Aim: find which of 10 crystals that contain nitrogen reaches a band gap of 2.48 eV, give or take 0.10 eV. Method PBE+D3(BJ), program Quantum ESPRESSO, one crystal at a time. Structure relaxation was done earlier, with PBEsol.

The mean atomic mass is already known for every candidate:

| candidate | structure | mean atomic mass (u) |
|---|---|---|
| AlGa2N3 | P6_3mc | 34.7 |
| In2PN | P-4m2 | 68.7 |
| ZnGeN2 | R3m | 41.5 |
| Si2N2O | Cmc2_1 | 20.0 |
| B4AsPN2 | P-42m | 22.1 |
| Sr2NCl | R-3m | 56.2 |
| AlN | P6_3/mmc | 20.5 |
| Al2InN3 | Cm | 35.1 |
| Al2GaSb2N | P3m1 | 63.5 |
| In3As2N | Imm2 | 84.7 |

In earlier results for crystals that contain nitrogen, mean atomic masses and band gaps mostly move in opposite directions, a higher mean atomic mass with a smaller band gap. That guides which candidate I try.

I begin with Sr2NCl and get 1.86 eV. The result is too low. Next is ZnGeN2, with a mean atomic mass of 41.5 u, which is lower. It gives 0.00 eV. For ZnGeN2 the value went the wrong way despite its mean atomic mass, so the rule of thumb does not hold every time. The search continues. Since the value is too low, I pick Si2N2O, whose mean atomic mass is lower at 20.0 u. Result: 5.05 eV. Linear estimate: a mean atomic mass of about 30.9 u. Among the remaining crystals AlGa2N3 comes closest at 34.7 u. It gives 2.54 eV. It matches 2.48 eV within the tolerance, so this is the crystal I wanted.